Which of 14 crystals of three elements has a bulk modulus of 72 GPa, to within 5 GPa? We calculate the bulk modulus for one candidate at a time, using PET-OMAD-S in UPET 0.3.1. Earlier calculations provide the following values of the mean nearest-neighbour distance for the candidates.

```
candidate  structure  mean nearest-neighbour distance (Å)
HfSi7C8           Pm                                 1.90
RbLaSe2         R-3m                                 3.13
Hf3Ge3N8         P-6                                 1.90
InAgSe2         R-3m                                 2.79
CaMg2N2        P-3m1                                 2.21
GaBN2          P-4m2                                 1.70
Ga2PN          P-4m2                                 2.10
GaAlP2         P-4m2                                 2.36
YAlN2           Ima2                                 2.00
NbAlCu2      Heusler                                 2.62
CuPtSn2        P-3m1                                 2.65
Zn3Cu3P4       P-43m                                 2.34
ScInO3      P6_3/mmc                                 2.08
YGa3N4         Pm-3m                                 2.23
```

For crystals of three elements, earlier results suggest that the bulk modulus is mostly lower where the mean nearest-neighbour distance is larger. This is our guide in choosing the next candidate. First, YAlN2: the calculation gives 138 GPa. Too high. Following the rule of thumb, we move to a larger mean nearest-neighbour distance and try GaAlP2 (2.36 Å), which gives 81 GPa. We are above the target, so we go to NbAlCu2, whose mean nearest-neighbour distance is larger at 2.62 Å. This gives 147 GPa. The result for NbAlCu2 has moved away from the target, against the rule of thumb, so mean nearest-neighbour distance is not all that counts. We carry on with the search. Since the value is too high, we look for a larger mean nearest-neighbour distance. RbLaSe2 has 3.13 Å, and its result is 34 GPa. Fitting a straight line to the last two results, we expect the target near a mean nearest-neighbour distance of 2.96 Å. We try InAgSe2, the nearest remaining candidate at 2.79 Å, and get 69 GPa. This lies within the tolerance, so we have found our crystal after five runs.